Adjusting pressure to set the lattice parameter c of Sn2TeSe (R-3m)

Objective: find the pressure at which the lattice parameter c of Sn2TeSe (R-3m) reaches 20.9270 Å within 0.0400 Å. Each run is an r2SCAN calculation in VASP 6.6.1. Runs are available only at the following settings: 0, 1.5, 3 and 6 GPa.

Starting at 0 GPa, the result is 21.3552 Å.

As pressure usually shortens the lattice parameters, a value that is too high indicates on which side to continue. The next run uses 3 GPa and yields 20.9370 Å. This value lies within the tolerance around the target of 20.9270 Å, so the search stops here.